## Searching crystals that contain manganese for a given mean nearest-neighbour distance

The search covers 11 crystals that contain manganese, looking for a mean nearest-neighbour distance of 2.048 Å give or take 0.030 Å. Each candidate is calculated in turn, with MACE-MPA-0 in MACE 0.3.16. The table lists the mean atomic mass of each candidate, which is already known.

```
candidate      structure  mean atomic mass (u)
Mn2GeB            Pmn2_1                    48
MnFe3N            P4/mmm                    47
LiMg6MnO8         P4/mmm                    21
MnPtAs          P4_2/mmc                   108
MnNi              P4/mmm                    57
MgMn2GaNi4          R-3m                    55
BaMnF4            Cmc2_1                    45
MnZnO2             P-6m2                    38
MnCoPd6           P4/mmm                    94
Ti2MnAl2FePd2      P-4m2                    59
Mn2NiHg3          P4/mmm                   128
```

Earlier results suggest a rule for crystals that contain manganese. Those with a higher mean atomic mass mostly show a larger mean nearest-neighbour distance, and the next candidate is picked accordingly. Starting with BaMnF4, the result is 2.222 Å. Too high. The next candidate should have a lower mean atomic mass, so LiMg6MnO8 (21 u) is tried. It gives 2.056 Å. That result meets the target of 2.048 Å, and the search stops after two runs.